# Biaxial strain in the (100) plane required for a target strain normal to the plane in GaInSbAs (Pmm2)

The biaxial strain in the (100) plane at which the strain normal to the plane of GaInSbAs (Pmm2) reaches −0.58 %, within 0.10 %, is sought by calculations with PBEsol in VASP 6.6.1. Runs are restricted to -1.6, -0.8, +0.8 and +1.6 %.

The search is started at +1.6 %, where −0.98 % is obtained.

The value obtained so far is too low. Since a crystal that is stretched in a plane usually gets thinner across it, −0.8 % was run next, and 0.54 % was obtained.

A straight-line estimate through the last two points gives about +0.97 %. The nearest available setting is +0.8 %, and it yields −0.52 %.

This is within the tolerance, and the search ends after three runs.